### Adjusting share of Ga replaced by Al to reach a set lattice parameter b for AgGaS2 (I-42d)

Task: find the share of Ga replaced by Al at which the lattice parameter b of AgGaS2 (I-42d) reaches 7.958 Å, within 0.002 Å. Calculations use PET-OMAD-S in UPET. No settings other than 0, 25, 50, 75 and 100 % can be run.

A first run at 25 % gives a value of 7.991 Å. The value exceeds the target. To establish which way to go, a run at 0 % follows. It gives 8.001 Å. Moving the other way, to 50 %, gives 7.981 Å.

The value moved toward the target without reaching it. A run further on, at 75 %, yields 7.970 Å. The change was in the right direction but too small, so 100 % is run next and gives 7.958 Å. This agrees with the target within tolerance, which ends the search.